Calculations with PBEsol, run in VASP, can tell us at which biaxial strain in the (001) plane the volume per atom of Cs2SnI6 (Fm-3m) comes to 42.1 Å³, within a tolerance of 0.1 Å³. It helps to keep in mind that the calculations cover just -3, -2, -1 and 0 %, and nothing beyond these settings.

A first calculation at 0 % yields 42.9 Å³. It is known that stretching a crystal usually gives it more volume. Because the result obtained so far is too high, the next run uses -1 %, and it yields 42.6 Å³.

Drawing a straight line through the two most recent results points to about -2.7 %. We take the closest setting, -3 %, and get 41.7 Å³. Following a straight line through the latest two runs leads to roughly -2.1 %. At -2 %, the closest setting, the value is 42.1 Å³. That result lies within the tolerance, and the search ends here, after four runs.